The question for Ti3CoPd2Ge3 (Amm2) is at which strain along [001] under uniaxial stress its volume per atom reaches 14.90 Å³, within 0.01 Å³. We answer it with r2SCAN calculations in the unnamed plane-wave code. The settings available for runs are -2, -1, 0, +1 and +2 %, and only those.

Starting point: −1 %, which gives 14.81 Å³. So far the result is too low. We know that stretching a crystal usually gives it more volume, so that points to +1 % as the next setting. It gives 14.90 Å³. Close enough to the target of 14.90 Å³, so we are done after two runs.